Screening films with (100) faces for a given ionisation energy

Using GPAW 26.7.0 with PBEsol, we calculate the ionisation energy of 11 films with (100) faces one by one until one comes to 6.04 eV, within 0.10 eV.

For each candidate, the band gap is known from earlier calculations and is shown below.

```
candidate         crystal structure              film  band gap (eV)
Cd2Hg3Te4Se(100)               Imm2             4.6 Å            1.5
CuSbS2(100)                    Pnma             9.0 Å            0.3
PbCl2(100)                     Pnma            15.1 Å            2.8
Mg3Se2S(100)                  I-4m2             6.2 Å            2.6
HfTiO4(100)                   I-4m2             3.9 Å            3.7
SrZnAsF(100)                 P4/nmm             6.1 Å            0.5
Pb4TeSe2S(100)               I4/mmm            12.3 Å            0.7
GaIn2As3(100)                  Imm2             8.4 Å            1.0
NaCuSe(100)                  P4/nmm             8.1 Å            0.3
Si2Ge(100)                     C2/m  17.5 Å, H-capped            0.7
VSnO4(100)                     Cmmm             6.5 Å            0.4
```

For films with (100) faces, earlier results link a larger band gap to a higher ionisation energy in most cases. Candidates are picked with this in mind.

Starting with Cd2Hg3Te4Se(100), we obtain 5.22 eV.

Since the value is below the target, we turn to PbCl2(100), with a larger band gap of 2.8 eV. It returns 5.73 eV.

The straight line through the last two results reaches the target at a band gap of about 3.6 eV. Next is HfTiO4(100), whose band gap of 3.7 eV is nearest, and the result is 7.23 eV.

The search ends without a match. From the results so far and the rule that guided the search, the wanted crystal should have a band gap between 2.8 eV and 3.7 eV, but none of the untried candidates lies in that range. The closest result was that of PbCl2(100), at 5.73 eV.